Searching crystals that contain oxygen for a given minimum direct gap

The question: which of 15 crystals that contain oxygen has a minimum direct gap of 8.3 eV, within 0.2 eV? We calculate the minimum direct gap with SCAN in GPAW, one candidate at a time. For the structures, we relied on a prior relaxation with PBE. The mean atomic mass is already known for every candidate, as listed below.

| candidate | mean atomic mass (u) |
|---|---|
| BaTiO3 (R3m) | 47 |
| GaInCu2O4 (P-3m1) | 47 |
| TiO2 (I4_1/amd) | 27 |
| LaYAl2O6 (I-42m) | 38 |
| AlGaCu2O4 (P-3m1) | 36 |
| LaGaO3 (cubic perovskite) | 51 |
| CaTiO3 (P4mm) | 27 |
| GeO2 (Fd-3m) | 35 |
| Ba2ZrTiO6 (Fm-3m) | 51 |
| Si2GeO6 (C2) | 25 |
| BeO (wurtzite) | 13 |
| GeSnO4 (Cmmm) | 43 |
| TiGe2O6 (C222) | 32 |
| AlBiO3 (R-3c) | 57 |
| HfSnO4 (P-4m2) | 60 |

The choice is guided by earlier results for crystals that contain oxygen, in which those with a higher mean atomic mass mostly have a smaller minimum direct gap.

1. The first candidate, GaInCu2O4, comes out at 1.2 eV.
2. Too low, so we move to a lower mean atomic mass and try BeO (13 u), which gives 8.3 eV.

This crystal meets the target, and we stop after two runs.